### Selection of crystals of space group Pmn2_1 that contain sulfur by band gap

Which of 8 crystals of space group Pmn2_1 that contain sulfur has a band gap of 0.429 eV, within 0.040 eV? The band gap is calculated for one candidate at a time with PBE in GPAW. The calculations use structures relaxed earlier with PBEsol. The table lists the known mean atomic mass of every candidate.

```json
[
  {"candidate": "MgHg2S3", "mean atomic mass (u)": 87},
  {"candidate": "AlCd2AgS4", "mean atomic mass (u)": 61},
  {"candidate": "MgCd2S3", "mean atomic mass (u)": 58},
  {"candidate": "GaCd2AgS4", "mean atomic mass (u)": 66},
  {"candidate": "ZnHgS2", "mean atomic mass (u)": 83},
  {"candidate": "Ag3PS4", "mean atomic mass (u)": 60},
  {"candidate": "InCd2AgS4", "mean atomic mass (u)": 72},
  {"candidate": "ZnCu2PbS4", "mean atomic mass (u)": 66}
]
```

Earlier results for crystals of space group Pmn2_1 that contain sulfur show that those with a higher mean atomic mass mostly have a smaller band gap, which guides the choice of candidates. Calculation begins with GaCd2AgS4, whose band gap is 1.124 eV. The value is too high. ZnHgS2 is calculated next, because its mean atomic mass of 83 u is higher. The result is 0.621 eV. To lower the result, MgHg2S3, with a higher mean atomic mass of 87 u, is calculated next: 0.417 eV. This meets the target of 0.429 eV within the tolerance, so the crystal is the one looked for.